# Finding the pressure that gives Al2O3 (R-3c) a target lattice parameter a

The target is a lattice parameter a of 4.7217 Å for Al2O3 (R-3c), with a tolerance of 0.0030 Å, and the setting to be varied is the pressure. The calculations are done with PBEsol in VASP 6.6.1. It should be kept in mind that the runs are restricted to the settings 0, 3, 6, 9 and 12 GPa.

The search begins at 3 GPa, where the result is 4.7563 Å.

So far the value is too high. Since pressure usually shortens the lattice parameters, the next setting should lie on the side that corrects this, and 9 GPa was chosen. It gave 4.7222 Å. With this result the target of 4.7217 Å is met within the tolerance, and the search ends.